# Finding the pressure that gives ZrCl4 (P2/c) the wanted minimum direct gap

The question was which pressure brings the minimum direct gap of ZrCl4 (P2/c) to 3.223 eV, give or take 0.030 eV. I answered it with PBE+D3(BJ) runs in GPAW. Keep in mind that the settings are limited to 0, 1.5, 3 and 6 GPa.

At 0 GPa, the result was 3.581 eV.
The first run used a setting at one end of the range, and its value was too high. So only settings on one side are left. Next I tried 3 GPa. It gives 3.240 eV.
This lies within the tolerance of the target. The search took two runs.